Target: a volume per atom of 21.0 Å³, within 0.6 Å³, among 11 crystals of space group I-4 that contain arsenic. Each candidate is calculated in turn using PET-OMAD-S in UPET.

The table gives the known mean atomic mass for every candidate.

| candidate | mean atomic mass (u) |
|---|---|
| Cd2SiSnAs4 | 84 |
| NaLiAsPN4 | 24 |
| VZn2InAs4 | 75 |
| BAsO4 | 25 |
| Al5AsP4 | 33 |
| VInHg2As4 | 108 |
| VInCd2As4 | 86 |
| Ag2AsPN4 | 47 |
| MgGa2SiAs4 | 61 |
| Al4SbAs2P | 51 |
| BeCdSi2As4 | 60 |

Among crystals of space group I-4 that contain arsenic, a higher mean atomic mass has mostly gone with a larger volume per atom in earlier results. The choice follows this.

Candidate one is NaLiAsPN4: 11.0 Å³. Below target. Next is VZn2InAs4, whose mean atomic mass is higher, at 75 u. It returns 23.3 Å³. By a linear estimate, the target corresponds to a mean atomic mass of about 65 u. Of the remaining candidates, MgGa2SiAs4 is closest at 61 u. Its result is 23.1 Å³. As the value is above the target, Al4SbAs2P is chosen next for its lower mean atomic mass of 51 u. It yields 23.6 Å³. Contrary to the rule of thumb, the result for Al4SbAs2P moves away from the target, so the mean atomic mass is only a rough guide. The search continues. As the value is above the target, Al5AsP4 is chosen next for its lower mean atomic mass of 33 u. It yields 20.9 Å³. This crystal is the one sought, and the search ends.